At which pressure does K3AuO (Pm-3m) attain a volume per atom of 28.31 Å³, within 0.20 Å³? PBE calculations in ABINIT 10.8.3 address this. The accessible settings are limited to 0, 1.5, 3 and 4.5 GPa.

The first run, at 0 GPa, gives 30.16 Å³. Physical reasoning sets the next step: pressure lowers the volume per atom. As the value is too high, the search continues at 3 GPa and obtains 26.70 Å³. A straight line through the last two runs reaches the target near 1.6 GPa. The nearest available setting, 1.5 GPa, gives 28.17 Å³. This lies within the tolerance of the target, so the search ends after three runs.